## Search over strain along [100] under uniaxial stress for a given volume per atom of Ba2Al4AsP3 (P2_1)

The aim of this series of runs is to find the strain along [100] under uniaxial stress at which the volume per atom of Ba2Al4AsP3 (P2_1) reaches 25.15 Å³, within 0.01 Å³. Each run is a PET-OMat-S calculation in UPET. Runs can be carried out at -1.5, -1, -0.5 and 0 % and at no other settings.

The search begins at 0 %, where the result is 25.20 Å³. The value so far was too high, and since stretching a crystal usually gives it more volume, the search moved to -0.5 %, which gave 25.15 Å³. With this the search was complete, since the result is within the tolerance.